The mean nearest-neighbour distance of Si2GeSn (P3m1) should reach 2.468 Å within 0.002 Å. The biaxial strain in the (0001) plane is varied to find the point. Method: GFN1-xTB, program: tblite. The available settings are -4.5, -3, -1.5 and 0 %. No others can be run.

Starting point: 0 %. Result: 2.496 Å. Current value: too high. Since stretching a crystal usually moves its atoms apart, the search moves toward −1.5 %. The run at −1.5 % gives 2.482 Å. By a straight line through the last two results, the target lies near −3.0 %. −3 % is the closest setting available. It yields 2.469 Å. This is within the tolerance. The search ends here.